# Finding a target longitudinal speed of sound among crystals that contain molybdenum

The goal is a longitudinal speed of sound of 6.260 km/s, with a tolerance of 0.100 km/s. We go through 16 crystals that contain molybdenum one at a time and calculate the longitudinal speed of sound with HSE06 in the unnamed plane-wave code.

The following table lists the mean nearest-neighbour distance for each candidate, taken from earlier calculations.

```
candidate         mean nearest-neighbour distance (Å)
VMoSi2Ge2 (Aem2)                               2.5838
NbMoSi4 (C2/m)                                 2.6213
AlCu2Mo (P4/mmm)                               2.5607
NbW4Mo (C2/m)                                  2.7384
Ta3MoC4 (Pmmm)                                 2.2023
Pt2WMo (P4/mmm)                                2.6928
TiMoN (Imma)                                   2.0276
TaMo3N4 (P-3m1)                                2.1494
Rh2WMo (P4/mmm)                                2.7184
NbMoSi4 (P4/mmm)                               2.6151
Mo3As2P (P-62c)                                2.4916
CoMo2 (I4/mcm)                                 2.4733
TaMoSi (P-62m)                                 2.5495
Ti3MoN4 (P-6m2)                                2.1234
VMo3 (Immm)                                    2.6747
InMoO4 (Cmmm)                                  1.9674
```

The search draws on earlier results for crystals that contain molybdenum, which show that a larger mean nearest-neighbour distance mostly comes with a lower longitudinal speed of sound. The search begins with NbMoSi4 (C2/m). Its longitudinal speed of sound comes out at 8.397 km/s. The result lies above the target. We move to a larger mean nearest-neighbour distance and take NbW4Mo (2.7384 Å), which yields 5.500 km/s. The last two results suggest, by a linear estimate, a mean nearest-neighbour distance of about 2.7077 Å, so the next candidate is Rh2WMo (2.7184 Å). Its result is 6.264 km/s. This meets the target of 6.260 km/s, and the search stops after three runs.